## Matching a wanted band gap within crystals of space group Pm that contain phosphorus

Target: band gap of 0.815 eV ± 0.040 eV among 15 crystals of space group Pm that contain phosphorus. Candidates are calculated one by one with PBEsol in Quantum ESPRESSO. Known formation energies of the candidates, from earlier calculations:

```
candidate,formation energy (eV/atom)
In3P2N,-0.0421
Al4GaIn5P10,-0.3475
In4PN3,0.0448
Al3Ga2In3As6P2,-0.3185
GaIn2SbAsP,-0.1228
GaIn5Sb3AsP2,-0.0996
AlGa2InAs2P2,-0.3244
GaInP2,-0.2816
In6SbAsP4,-0.1596
YAlGa2P4,-0.4958
Ga6In6SbAs2P9,-0.2427
Ga2In2SbAs2P,-0.1746
AlGaSbP,-0.2355
Al3GaSbAs2P,-0.3294
Al2In4SbP5,-0.2581
```

In earlier results for crystals of space group Pm that contain phosphorus, formation energy and band gap mostly move in opposite directions: a higher formation energy goes with a smaller band gap. The next candidate is chosen on that basis.

The search starts at AlGa2InAs2P2, which gives a band gap of 0.880 eV.

To bring the value down, GaInP2 is chosen for its higher formation energy (−0.2816 eV/atom). Result: 0.816 eV.

This crystal is the one that was looked for, and the search ends.